Electron affinity screening across films with (001) faces

Among 12 films with (001) faces, a crystal with an electron affinity of 4.41 eV ± 0.10 eV is sought. Candidates are calculated one by one with PBE in GPAW 26.7.0. Structures: relaxed with PBEsol prior to the calculations reported here. Earlier calculations give the following values of the band gap for the candidates.

```json
[
  {"candidate": "Zr3Hf2O10(001)", "crystal structure": "–", "film": "8 Å, Hf at the surface", "band gap (eV)": 3.054},
  {"candidate": "Na3PS4(001)", "crystal structure": "I-43m", "film": "17.3 Å", "band gap (eV)": 2.386},
  {"candidate": "Ti2SeO3(001)", "crystal structure": "–", "film": "9 Å, Se at the surface", "band gap (eV)": 1.671},
  {"candidate": "Ta2SbN5(001)", "crystal structure": "–", "film": "10 Å, Sb at the surface", "band gap (eV)": 0.581},
  {"candidate": "SnF2(001)", "crystal structure": "P4_12_12", "film": "10.2 Å", "band gap (eV)": 2.891},
  {"candidate": "Sc3Al2N5(001)", "crystal structure": "Immm", "film": "22.8 Å", "band gap (eV)": 0.515},
  {"candidate": "AlGaInN3(001)", "crystal structure": "P2_1", "film": "9.8 Å", "band gap (eV)": 1.689},
  {"candidate": "Na2Li3I5(001)", "crystal structure": "–", "film": "15 Å, Na at the surface", "band gap (eV)": 4.118},
  {"candidate": "RbSO2F(001)", "crystal structure": "P2_1/m", "film": "6.8 Å", "band gap (eV)": 4.416},
  {"candidate": "Sb2O3(001)", "crystal structure": "Pccn", "film": "10.8 Å", "band gap (eV)": 1.857},
  {"candidate": "BaLaYHfO6(001)", "crystal structure": "–", "film": "9 Å, Y at the surface", "band gap (eV)": 3.244},
  {"candidate": "TiO2(001)", "crystal structure": "I4_1/amd", "film": "4.8 Å", "band gap (eV)": 1.879}
]
```

Trend for films with (001) faces from earlier results: larger band gap, mostly smaller electron affinity. The search follows this trend.

1. Run 1: Na3PS4(001), electron affinity 3.34 eV.
2. Too low. Moving to a smaller band gap, Ti2SeO3(001) (1.671 eV) is calculated next and gives 4.97 eV.
3. A straight line through the last two results puts the target at a band gap of about 1.917 eV. Of the remaining candidates, TiO2(001) comes nearest (1.879 eV). It gives 4.25 eV.
4. This is too low, so a crystal with a smaller band gap is next: AlGaInN3(001), with a band gap of 1.689 eV. It gives 4.45 eV.

With a deviation from 4.41 eV inside the tolerance, this crystal is the one sought.